The lattice parameter a of AlGaIn2As4 (P-42m) should come to 5.8193 Å, give or take 0.0100 Å. We vary the share of As replaced by P and compute the lattice parameter a with PBEsol+D3(BJ) in GPAW 26.7.0. Calculations exist for 0, 25, 50, 75 and 100 % and for no other settings.

A first calculation at 100 % returns 5.6150 Å. After a first run at the end of the range that came out too low, only one direction is left. 50 % gives 5.7120 Å. The last step went the right way but not far enough. The next run, at 0 %, gives 5.8145 Å. This lies within the tolerance of the target. The search took three runs.